The aim is to determine the biaxial strain in the (001) plane at which the volume per atom of Li3AgH8N4 (I-4) reaches 8.336 Å³ to within 0.040 Å³. The question is addressed through calculations with MACE-MPA-0+D3(BJ) in MACE. Runs were possible at -3, -1.5, 0, +1.5 and +3 % only, and the discussion below is confined to these settings.

The first calculation, at +1.5 %, gives 8.855 Å³. At -1.5 %, the calculation gives 8.502 Å³. This setting was selected because the preceding value was too high and because stretching a crystal usually gives it more volume. A straight line through the last two results reaches the target at about -2.9 %. The nearest available setting is -3 %, which gives 8.323 Å³. This is sufficiently close to the target value of 8.336 Å³, and the search ends here.